At what biaxial strain in the (0001) plane does CrAgTeSe (R3m) reach a mean nearest-neighbour distance of 2.492 Å, within 0.001 Å? I worked it out with optB88-vdW calculations in VASP. For this I'm restricted to runs at -3, -1.5, 0, +1.5 and +3 %.

I started at 0 % and got 2.484 Å. At this point the value is too low. Since stretching a crystal usually moves its atoms apart, I moved to +1.5 %, which gave 2.493 Å. That falls inside the tolerance, and the search took two runs in total. I'd expect exactly 2.492 Å at around +1.33 %, interpolating between the runs.